**Finding the biaxial strain in the (100) plane that gives KPH2SO3 (Cm) a wanted band gap**

This section searches for the biaxial strain in the (100) plane that brings the band gap of KPH2SO3 (Cm) to 4.651 eV, within 0.008 eV. All runs use PBE in GPAW 26.7.0. The crystal structures come from an earlier relaxation with PBEsol. Only the settings 0, +1, +2 and +3 % are open to us for calculations.

The search starts at 0 %, where the result is 4.757 eV. I start at one end of the range, and the result is too high. This leaves settings on one side only. With +1 %, the value becomes 4.716 eV. A linear estimate from the last two points puts the target at about +2.6 %. The closest setting available is +3 %, and it yields 4.637 eV. Since the results at +1 % and +3 % bracket the target, we choose +2 %, which lies between them, and obtain 4.676 eV. The search ends here without a setting that works. Between +2 % and +3 % the result crosses 4.651 eV, but both values fall outside the tolerance. Of the two, +3 % comes closest with 4.637 eV. A straight line between them hits the target at roughly +2.6 %.